### Biaxial strain in its plane as a control on the minimum direct gap of GaInTeSe (single layer)

My aim in this section is to find the biaxial strain in its plane at which GaInTeSe (single layer) attains a minimum direct gap of 0.508 eV, to within 0.010 eV. The calculations were done with AM05, using SIESTA. The available data are limited to the settings -1.2, 0, +1.2 and +2.4 %.

I started the search at 0 %, where the value comes out as 0.581 eV. As the value is too high and its dependence on the setting is not yet known, I made a second run at -1.2 %. It gives 0.515 eV. At -1.2 % the result, 0.515 eV, meets the target. The search is therefore complete after two runs.